Among 9 films with (010) faces, one is sought whose ionisation energy equals 4.6 eV to within 0.1 eV. Candidates are calculated in turn with PBE, using VASP. The band gap of each candidate, known from earlier calculations, is listed in the table below.

| candidate | crystal structure | film | band gap (eV) |
|---|---|---|---|
| ZrTiN2O(010) | Cc | 10.8 Å | 1.6 |
| TaAlN2O(010) | Cc | 6.1 Å | 1.3 |
| La2MgTiO6(010) | P2_1/c | 8.5 Å | 3.0 |
| GaInS3(010) | Cm | 5.8 Å | 1.9 |
| Li2AlGaO4(010) | C2/m | 7.2 Å | 2.6 |
| AlGa2N3(010) | Imm2 | 19.1 Å | 2.0 |
| Al3BP4(010) | Cm | 7.4 Å | 1.6 |
| Sc3AlInN5(010) | Imm2 | 9.0 Å | 1.2 |
| Si3Ge(010) | Cc | 6.7 Å, H-capped | 0.6 |

For films with (010) faces, previous results indicate that the ionisation energy is mostly higher where the band gap is larger. The choice of the next candidate is based on this trend.

The first calculation concerns Sc3AlInN5(010), and the result is 4.0 eV. The value lies below the target. The search therefore turns to AlGa2N3(010), whose band gap of 2.0 eV is larger, and obtains 5.8 eV. A smaller band gap is called for, as the last value was too high. For TaAlN2O(010), with a band gap of 1.3 eV, the calculation gives 5.0 eV. The search ends without a match. From the results so far and the rule that guided the search, the wanted crystal should have a band gap between 1.2 eV and 1.3 eV. None of the untried candidates falls in that range. The closest result was that of TaAlN2O(010), at 5.0 eV.